### Adjusting the biaxial strain in the (010) plane to obtain a chosen density for LaCoO3 (Imma)

At which biaxial strain in the (010) plane does the density of LaCoO3 (Imma) come to 7.63 g/cm³, within 0.02 g/cm³? This question is answered here with PBEsol calculations in VASP. Only the settings -4.5, -3, -1.5 and 0 % were available for the runs.

At −4.5 %, the first calculation gives 7.78 g/cm³. Physics gives a clear hint here: stretching a crystal usually lowers its density. With the value too high, the next setting to try was −1.5 %, and it produced 7.59 g/cm³. Because the target falls between the values at −4.5 % and −1.5 %, I ran the next calculation at −3 %, in between, and obtained 7.69 g/cm³. Neither −3 % nor −1.5 % meets the tolerance, although the target of 7.63 g/cm³ lies between their results and the two settings are neighbours. The closest result is 7.59 g/cm³, from −1.5 %. Drawing a straight line between both results gives about −2.1 % for the target.